Here 10 crystals with the wurtzite structure are screened for a lattice parameter c of 6.771 Å, within 0.090 Å. The lattice parameter c of each candidate is computed separately with revPBE+D3(BJ) in CP2K. The candidates and their known mean atomic masses are listed below.

```
candidate	mean atomic mass (u)
CdSe	96
HgSe	140
AlN	20
InN	64
CdO	64
CdS	72
ZnSe	72
BN	12
AlSb	74
ZnTe	96
```

Earlier results for crystals with the wurtzite structure point to a relation between mean atomic mass and lattice parameter c. A higher mean atomic mass mostly comes with a larger lattice parameter c. The search is guided by this relation. Beginning with AlSb, the calculated lattice parameter c is 7.105 Å. Since the result is too high, InN is chosen next for its lower mean atomic mass of 64 u. It yields 5.770 Å. A result that is too low calls for a higher mean atomic mass. The candidate CdS has 72 u. It yields 6.740 Å. The target was 6.771 Å, and this result lies within the tolerance. This crystal is therefore the one that was sought.